The aim was to find the biaxial strain in the (100) plane that brings the in-plane stress of Cd4TeSeS2 (Amm2) to -1.299 GPa, within a tolerance of 0.100 GPa, on the basis of PBEsol calculations carried out in GPAW. Runs can be carried out only at -1.6, -0.8, +0.8 and +1.6 %, with no intermediate settings.

At +1.6 %, the initial run returns 1.309 GPa. So far the value is too high. It is known that more stretching needs more tensile stress, and the search therefore continues with -0.8 %, for which we obtain -0.647 GPa.

A straight line through the last two runs reaches the target at about -1.60 %. The nearest available setting is -1.6 %, which gives -1.283 GPa. Since this is within the tolerance, the search is complete after three runs.